This search looks for the pressure at which the density of MgZnIN (R3m) equals 5.73 g/cm³, with a tolerance of 0.06 g/cm³. The calculations are done with r2SCAN+SOC in the unnamed code. The accessible settings are limited to 0, 4, 8, 12 and 16 GPa.

The first run, at 12 GPa, gives 6.35 g/cm³. The value so far is too high. Since pressure raises the density, the next setting is 8 GPa. It gives 6.14 g/cm³. By a linear estimate from the two most recent runs, the target lies at about 0.2 GPa. At 0 GPa, the nearest available setting, the result is 5.59 g/cm³. The target is bracketed by the runs at 0 GPa and 8 GPa. The run at 4 GPa, which lies between them, gives 5.89 g/cm³. No available setting reaches the target of 5.73 g/cm³ within the tolerance. It lies between the results for the neighbouring settings 0 GPa and 4 GPa. The closer of these is 0 GPa, which gives 5.59 g/cm³. By linear interpolation, the target would be reached at about 1.9 GPa.